There are 13 crystals of space group R-3m to choose from. We look for one with a mean nearest-neighbour distance of 2.591 Å, within 0.050 Å. The mean nearest-neighbour distance is calculated with PET-MAD-S 1.6 in UPET, one candidate at a time.

The mean atomic mass is already known for each candidate. The table lists it.

| candidate | mean atomic mass (u) |
|---|---|
| CaCdF4 | 38.08 |
| Sr3Nb2O8 | 44.36 |
| BaCdF4 | 54.29 |
| CuPtO2 | 72.66 |
| GeSn5N8 | 55.59 |
| HfWC2 | 96.59 |
| ZrTiGe2 | 71.09 |
| HfTi3N4 | 47.26 |
| SrCdF4 | 46.00 |
| NaLiSb2F12 | 31.34 |
| AlPd3Pb2 | 126.77 |
| BaSr4 | 97.56 |
| ZrHf | 134.86 |

We know something about crystals of space group R-3m from earlier results. Their mean atomic mass and mean nearest-neighbour distance mostly rise together. So a candidate with a higher mean atomic mass likely has a larger mean nearest-neighbour distance. The first calculation is for NaLiSb2F12. It gives 1.926 Å. We are below the target. Next is ZrTiGe2, with a higher mean atomic mass of 71.09 u. Its result is 2.620 Å. The result is close enough to the target. This crystal is the answer.